**Finding among crystals that contain magnesium a crystal with a given band gap**

Among 13 crystals that contain magnesium, the workflow searches for one with a band gap of 2.97 eV within 0.10 eV. The band gap is obtained from AM05 calculations in SIESTA 5.4.2, one candidate at a time.

For each candidate, the formation energy is already known from previous calculations and is listed below.

| candidate | structure | formation energy (eV/atom) |
|---|---|---|
| Mg3ZnO4 | Cmmm | −2.426 |
| SrCaMg4Sb4 | C2/m | −0.723 |
| LaMg2NbO6 | C2/m | −2.773 |
| MgGeP2 | P3m1 | −0.097 |
| MgCd4HgS6 | Cm | −0.682 |
| Mg3HgSe2S2 | Cmm2 | −1.069 |
| Mg2ZnCdO4 | P4/mmm | −1.900 |
| Mg2ZrSnO6 | P4/mmm | −2.029 |
| Mg4SiGeO8 | P3m1 | −2.509 |
| Mg4SbNCl2 | I-4m2 | −0.855 |
| Mg3ZnO4 | P4/mmm | −2.411 |
| MgZr2As3Cl | P4/mmm | −0.971 |
| CsMg4As2P | P4/mmm | −0.662 |

Among crystals that contain magnesium, a higher formation energy has mostly gone with a smaller band gap in earlier results. This trend guides the choice of candidates.

For the first candidate, MgGeP2, the calculation gives 0.00 eV.

Since the value is too low, a candidate with a lower formation energy is chosen next. This is Mg2ZrSnO6, whose formation energy is −2.029 eV/atom, and its result is 0.93 eV.

The last result falls short of the target, so LaMg2NbO6 is calculated next, with a lower formation energy of −2.773 eV/atom. It gives 2.92 eV.

This value matches 2.97 eV within the tolerance, so this crystal is the one that was looked for.